### Which of the crystals of space group Pm has the wanted lattice parameter a

We look for a crystal with a lattice parameter a of 7.47 Å, allowing 0.03 Å, among 11 crystals of space group Pm. One candidate at a time is calculated with Stillinger-Weber in LAMMPS. The mean atomic mass of each candidate is already known and is listed in the table below.

\begin{tabular}{lr}
\hline
candidate & mean atomic mass (u) \\
\hline
Zn7CdTeSe3S4 & 66.4 \\
Cd3HgTe2Se2 & 118.9 \\
Zn2Cd2Te2SeS & 90.2 \\
Zn2Hg4Te3S3 & 117.7 \\
Zn2Hg2SeS3 & 88.4 \\
Zn8SeS7 & 51.7 \\
Zn3CdSeS3 & 60.5 \\
Zn4TeSeS2 & 66.5 \\
Zn5Cd2HgS8 & 63.0 \\
ZnCdTeSe & 96.1 \\
Cd3HgTe4 & 131.0 \\
\hline
\end{tabular}

Earlier data on crystals of space group Pm show a tendency that helps here. Those with a higher mean atomic mass mostly also have a larger lattice parameter a, and the next candidate is chosen accordingly.

1. We begin with Zn7CdTeSe3S4. Its lattice parameter a comes out as 6.94 Å.
2. The value is too low. A higher mean atomic mass should help, so Zn2Hg4Te3S3 (117.7 u) is next. Its result is 7.31 Å.
3. The result falls short, and the next choice is Cd3HgTe4, whose mean atomic mass of 131.0 u is higher. It yields 7.47 Å.

This crystal meets the target of 7.47 Å, and the search stops after three runs.